To identify, among 10 crystals that contain platinum, a crystal with a bulk modulus of 107 GPa to within 4 GPa, PET-OMat-S calculations in UPET 0.3.1 are carried out for one candidate after another.

Previous calculations provide the volume per atom for all of the candidates. These values are given below.

```
candidate	structure	volume per atom (Å³)
MnFeNi9Pt	P3m1	11.51
BaSrPt2AsP	P-3m1	24.50
Mn2PtRuP2	Pmn2_1	13.58
CoPtSiGe	Pmm2	13.90
LaPtSb	half-Heusler	26.92
MnNiPdPt	Pmmm	13.88
Fe2Ni5Pt	P4/mmm	11.72
Fe3CoPt3	Cm	13.56
Pt2GePb	Pmn2_1	19.43
CoNiPt6Si8	Cm	14.50
```

The choice is guided by earlier results for crystals that contain platinum, in which the bulk modulus is mostly lower where the volume per atom is larger.

Starting with Fe3CoPt3, one obtains a bulk modulus of 152 GPa. This is too high, so a crystal with a larger volume per atom is taken next: BaSrPt2AsP, whose volume per atom is 24.50 Å³. It gives 74 GPa. Of the candidates not yet calculated, Pt2GePb, with a volume per atom of 19.43 Å³, lies nearest to the linear estimate of 19.87 Å³. It gives 106 GPa. This is the crystal that was looked for, and no further candidates need be examined.